Finding a target band gap among crystals of space group P-4m2

The task is to find, among 12 crystals of space group P-4m2, one whose band gap is 1.989 eV within 0.200 eV. The band gap comes from mBJ calculations in VASP, run for one candidate at a time. The crystal structures were relaxed with PBE beforehand, and these calculations use those geometries. The mean atomic mass is already known for every candidate and is listed below.

```
candidate  mean atomic mass (u)
AlGaBi2                   128.7
NbAlO4                     30.6
Ga2AsP                     61.3
In2AsP                     83.9
ZrHf3O8                    62.9
ZrHfO4                     55.6
HfSiO4                     45.1
Zn2TeSe                    84.3
GaAlP2                     39.7
GaInAs2                    83.6
HfTiS4                     59.1
Mg2TeS                     52.1
```

In earlier results for crystals of space group P-4m2, the mean atomic mass and the band gap mostly move in opposite directions. A higher mean atomic mass therefore points to a smaller band gap, and that guides the choice. First up is ZrHf3O8. Its band gap comes out at 5.405 eV. The result is above the target, so I moved to a crystal with a higher mean atomic mass, namely AlGaBi2 at 128.7 u. It gives 0.000 eV. Too low. The next candidate is Zn2TeSe, whose mean atomic mass is lower at 84.3 u, and it gives 2.128 eV. That matches the target within the tolerance, so the search stops with this crystal.